To find the volume per atom at which B (bcc) attains a pressure of −2.5 GPa, within 1.0 GPa, we performed a series of BLYP calculations with the unnamed plane-wave code. Since runs are possible only at 5.934, 6.192, 6.45, 6.451, 6.708, 6.966 and 7.224 Å³, the answer is restricted to these values.

The first calculation, at 6.192 Å³, gives 7.7 GPa.

It is known that a smaller volume means a higher pressure. As the current result was too high, this pointed to 6.45 Å³ as the next setting, and the run there gave 0.0 GPa.

A straight line through the last two results reaches the target at about 6.534 Å³. The nearest available setting is 6.451 Å³, which gives −0.1 GPa.

Although the change went the right way, it was too small, and the next calculation was therefore made further on, at 6.966 Å³. It yields −11.0 GPa.

Since the target falls between the values obtained at 6.451 Å³ and 6.966 Å³, we chose 6.708 Å³, which lies between them, and obtained −6.1 GPa.

The target of −2.5 GPa falls between the results obtained at 6.451 Å³ and 6.708 Å³, which are neighbours among the available settings. Neither result is within the tolerance, however, and the search therefore found no setting. The closest is 6.451 Å³, which gave −0.1 GPa, while linear interpolation puts the crossing at about 6.554 Å³.